A crystal with a substitution energy of 1.49 eV, within 0.20 eV, is sought among 10 copper-doped crystals. One candidate at a time is calculated with PBEsol in VASP 6.6.1. We list the distance to the site's neighbours of the candidates in the table below. The values are taken from earlier calculations.

```
candidate	crystal structure	defect	mean distance to neighbours (Å)
AuSb2	Pa-3	Cu-doped, cell of 24 atoms	2.652
Al2GaCo2	P3m1	Cu-doped, cell of 30 atoms	2.397
ZnAl2O4	Cmcm	Cu-doped, cell of 42 atoms	2.164
ZnCdO2	P3m1	Cu-doped, −0.75% biaxial strain in the (0001) plane, cell of 36 atoms	1.994
Pd2Pt	P-3m1	Cu-doped, cell of 27 atoms	2.716
MgZn2O3	Cm	Cu-doped, cell of 36 atoms	1.982
Mg3CdO4	P-4m2	Cu-doped, cell of 32 atoms	1.980
NbCr2	cubic Laves	Cu-doped, cell of 24 atoms	2.485
Mg3H3N	Pm-3m	Cu-doped, cell of 28 atoms	2.029
CoNiO2	R-3m	Cu-doped, cell of 28 atoms	1.973
```

The choice of candidates is guided by earlier results for copper-doped crystals. In these, the substitution energy is mostly lower when the distance to the site's neighbours is larger. The first calculation, for Cu-doped AuSb2, gives 0.39 eV. This result is too low, so the next candidate should have a smaller distance to the site's neighbours. It is Cu-doped NbCr2, with a distance to the site's neighbours of 2.485 Å, and gives 0.60 eV. The value lies below the target. The next choice is Cu-doped ZnAl2O4, with a smaller distance to the site's neighbours of 2.164 Å. It gives 2.09 eV. Since the value is too high, Cu-doped Al2GaCo2 is taken next for its larger distance to the site's neighbours of 2.397 Å. The result is 1.54 eV. The crystal therefore meets the target. No further candidates were examined.